# Matching a wanted effective electron mass within crystals of four elements

One candidate at a time, r2SCAN calculations in VASP give the effective electron mass of 10 crystals of four elements, until one reaches 0.405 mₑ within 0.050 mₑ.

Previous calculations supply the following values of band gap:

```
candidate   structure  band gap (eV)
BaSr3Sn2O8         Cm           3.55
CdPbSeS         I-4m2           0.31
KSiAsO            R3m           0.82
KTl2Bi3S6        C2/m           1.14
K3ScCl4F2      I4/mmm           4.91
CdSnTeSe         Ima2           0.35
LaYAu2O4        P-3m1           3.12
HfGeN2O            Cc           3.90
CaMgNCl         I-4m2           1.95
La2Y2Sc2O9       P3m1           3.28
```

The choice of candidate follows a pattern seen earlier for crystals of four elements. Where the band gap is larger, the effective electron mass is mostly larger as well.

We begin with La2Y2Sc2O9. Its effective electron mass comes out as 1.555 mₑ. The last value is too high. A smaller band gap points to KSiAsO, at 0.82 eV, which gives 0.404 mₑ. With a value this close to the target of 0.405 mₑ, this crystal is the answer, found after two runs.